To find the isotropic strain giving BN (zinc blende) a minimum direct gap of 9.11 eV (tolerance 0.03 eV), a series of PBEsol calculations was carried out in the unnamed plane-wave code. Runs can be carried out at -5.06, -4, -2.79, -1.83 and 0 %, and nowhere in between.

The initial calculation, at -2.79 %, returns 9.20 eV.

The result exceeds the target, and a second point is needed to see which way to go. At -1.83 % the value is 9.06 eV. The search stops here with no setting inside the tolerance. Between the neighbouring settings -2.79 % and -1.83 % the result passes 9.11 eV, and a straight line through the two results reaches it at roughly -2.17 %. The closest actual result is that of -1.83 %, 9.06 eV.